## Search over the share of Nb replaced by Ta for a specified lattice parameter c in Nb3W3C5 (Cm)

The aim here is to find the share of Nb replaced by Ta at which Nb3W3C5 (Cm) has a lattice parameter c of 5.3467 Å, within 0.0005 Å, using PET-MAD-S 1.6 calculations in UPET. No intermediate settings are available, as runs are limited to 0, 33.3, 66.7 and 100 %.

We start at 66.7 %, which gives 5.3351 Å. Since the value is too low and one run gives no sense of direction, 33.3 % is tried next. The result is 5.3455 Å. Still short of the target, although the direction was correct. A run further on, at 0 %, returns 5.3467 Å. As this falls within the tolerance, the search is complete after three runs.